Which strain along [100] under uniaxial stress gives La2MgTiO6 (P2_1/c) the wanted band gap

Calculations with PBEsol in VASP determine at which strain along [100] under uniaxial stress the band gap of La2MgTiO6 (P2_1/c) reaches 3.198 eV, to within 0.007 eV. No setting other than -1.6, -0.8, 0, +0.8 and +1.6 % can be run.

At 0 %, the first run yields 3.237 eV. This is too high, and a single run does not show which way to go. A second run at +0.8 % gives 3.200 eV. The result lies close enough to 3.198 eV, within the tolerance, and the search is complete.